The target is a surface energy of 0.147 J/m², within 0.030 J/m², among 9 films that contain indium. Calculations with PBE in Quantum ESPRESSO were done for one candidate at a time. For each of the candidates, the mean nearest-neighbour distance is known from previous calculations. These values are given below.

\begin{tabular}{lrrr}
\hline
candidate & crystal structure & film & mean nearest-neighbour distance (Å) \\
\hline
ZrInCN(110) & P4/mmm & 9.3 Å & 2.21 \\
InAlN2(100) & Pna2\_1 & 11.5 Å & 1.92 \\
AlInP2(11-20) & R3m & 4.0 Å & 2.36 \\
Al2GaInP4(010) & Cm & 9.9 Å & 2.38 \\
GaInAsP(010) & Pmc2\_1 & 14.3 Å & 2.48 \\
GaInSe2(110) & P4/mmm & 11.5 Å & 2.81 \\
In5As2P3(100) & I-4m2 & 4.3 Å & 2.55 \\
In3Ru(001) & P4\_2/mnm & 3.7 Å & 2.72 \\
YAl2InN4(11-20) & P3m1 & 6.8 Å & 1.93 \\
\hline
\end{tabular}

Earlier results for films that contain indium show that those with a larger mean nearest-neighbour distance mostly have a lower surface energy, and this was used to guide the choice of candidates.

The calculation for Al2GaInP4(010), the first candidate, gives 0.752 J/m².

Since the result is too high, I moved to GaInSe2(110), whose mean nearest-neighbour distance is larger at 2.81 Å, and this gives 0.158 J/m².

This lies close enough to the target of 0.147 J/m², so the search ended with this crystal after two runs.